**Searching crystals that contain silicon for a target transverse speed of sound**

Which of 13 crystals that contain silicon has a transverse speed of sound of 2.6 km/s, within 0.1 km/s? The transverse speed of sound is calculated with optB88-vdW in CP2K, one candidate at a time. Mean nearest-neighbour distance for each candidate, from earlier calculations:

```json
[
  {"candidate": "ZrSiS", "structure": "P4/nmm", "mean nearest-neighbour distance (Å)": 2.62},
  {"candidate": "Si7Ge4Sn3", "structure": "Cm", "mean nearest-neighbour distance (Å)": 2.46},
  {"candidate": "RuSi", "structure": "CsCl type", "mean nearest-neighbour distance (Å)": 2.56},
  {"candidate": "La2AlSi", "structure": "Amm2", "mean nearest-neighbour distance (Å)": 2.90},
  {"candidate": "Si11Ge", "structure": "Pmm2", "mean nearest-neighbour distance (Å)": 2.37},
  {"candidate": "SiC", "structure": "zinc blende", "mean nearest-neighbour distance (Å)": 1.90},
  {"candidate": "SiSn", "structure": "zinc blende", "mean nearest-neighbour distance (Å)": 2.64},
  {"candidate": "SiGe", "structure": "wurtzite", "mean nearest-neighbour distance (Å)": 2.43},
  {"candidate": "SiGe", "structure": "P-6m2", "mean nearest-neighbour distance (Å)": 2.42},
  {"candidate": "HgSiPN", "structure": "P3m1", "mean nearest-neighbour distance (Å)": 2.00},
  {"candidate": "HfSiGe", "structure": "Fdd2", "mean nearest-neighbour distance (Å)": 2.70},
  {"candidate": "LiInSi", "structure": "half-Heusler", "mean nearest-neighbour distance (Å)": 2.73},
  {"candidate": "ZnSiN2", "structure": "P3m1", "mean nearest-neighbour distance (Å)": 1.79}
]
```

The choice is guided by earlier results for crystals that contain silicon: a larger mean nearest-neighbour distance mostly means a lower transverse speed of sound.

1. ZrSiS comes first and yields 4.3 km/s.
2. Too high. Next is La2AlSi, whose mean nearest-neighbour distance is larger (2.90 Å). Result: 2.7 km/s.

This matches 2.6 km/s within the tolerance, so this crystal is the one looked for.